Here the goal is an effective electron mass of 1.21 mₑ, to within 0.03 mₑ, among 12 crystals that contain bismuth. I did the calculations one by one with r2SCAN in GPAW 26.7.0. I collected the band gap of the candidates from earlier calculations in this table:

```
candidate,structure,band gap (eV)
Li3Bi,Fm-3m,0.765
Bi4SeS3I4,Pm,2.028
In2BiSe4,P4/nnc,1.953
Ca6Bi3Br2Cl,P31m,1.466
NaBiTe2,I4_1/amd,0.564
Li12Bi3Sb,Pm-3m,0.768
KHf2BiO6,Pmm2,3.846
BiBr3,P6_3/m,3.016
GaBiTeS2,Imm2,1.188
SrBiO3,P2_1/c,0.711
CaMg2Bi2,P-3m1,1.120
LiBiSe2,R-3m,1.373
```

For crystals that contain bismuth, earlier results show that those with a larger band gap mostly have a larger effective electron mass, so I used that to guide the choice. For GaBiTeS2, my first candidate, the effective electron mass is 0.79 mₑ. That is too low. The next candidate has a larger band gap. It is In2BiSe4, at 1.953 eV, and it gives 0.32 mₑ. That result for In2BiSe4 goes against the trend, so the band gap alone doesn't decide it. I continued from this point. To bring the value up, KHf2BiO6 is chosen for its larger band gap (3.846 eV). Result: 1.20 mₑ. This is the one, and the search ends here.